# Search over biaxial strain in its plane for a target mean nearest-neighbour distance in ScSbTe2Se (single layer)

This search looks for the biaxial strain in its plane that brings the mean nearest-neighbour distance of ScSbTe2Se (single layer) to 2.842 Å within 0.002 Å. All runs use PBEsol in the unnamed plane-wave code. The available settings were limited to 0, +1, +2 and +4 %.

A first run is made at +4 % and gives 2.868 Å. So far the result is too high, and because stretching a crystal usually moves its atoms apart, the search moves to +2 %. There the calculation gives 2.851 Å. The last two runs, joined by a straight line, point to about +0.9 %. The run is made at +1 %, the nearest available setting, with a result of 2.842 Å. This is within the tolerance, and the search ends after three runs.

Below, the runs are collected in the order in which they were performed.

| strain (%) | mean nearest-neighbour distance (Å) |
|---|---|
| 4 | 2.868 |
| 2 | 2.851 |
| 1 | 2.842 |